Target: a band gap of 3.126 eV for BaSrZr2O6 (Fm-3m), within 0.008 eV. Setting varied: shear strain between [110] and [001]. Method: LDA in VASP 6.6.1. The crystal structures were relaxed with PBEsol before these calculations. Values are available at 0, +1.12, +2.25 and +3.38 %. Other settings have no entries.

Run 1 is at 0 %. The result is 3.170 eV. The first result, from an end setting, was too high. Settings on one side are all that is left. We try +1.12 % next. The result is 3.122 eV. That is within the tolerance. In total the search took two runs.